This section seeks the pressure that brings the volume per atom of ScAgO3 (P6_3cm) to 11.66 Å³, within 0.02 Å³. The calculations are done with LDA in SIESTA 5.4.2. Within this work, runs are possible at 0, 2, 4 and 8 GPa and at no other settings.

Starting at 2 GPa, the calculation gives 11.77 Å³.

It is known that pressure lowers the volume per atom. With the present value too high, the next run therefore uses 4 GPa, which yields 11.65 Å³.

Since this result is close enough to the target of 11.66 Å³, the search ends.

An interpolation between the runs puts exactly 11.66 Å³ at about 3.83 GPa.